The question is which biaxial strain in the (0001) plane brings the band gap of Mo2Se3S (P3m1) to 0.692 eV, within 0.006 eV. Calculations with PBE+D3(BJ) in GPAW 26.7.0 answer it. The available settings are -1.5, -0.75, 0, +0.75 and +1.5 %. No others can be run.

First setting: -0.75 %. Result: 0.671 eV.

The value falls short of the target. One run cannot show which way to go. A second run at +0.75 % gives 0.638 eV.

A straight line through the last two results points to roughly -1.70 %. The next run uses -1.5 %, the nearest setting. It yields 0.692 eV.

This is close enough to 0.692 eV. The search is complete.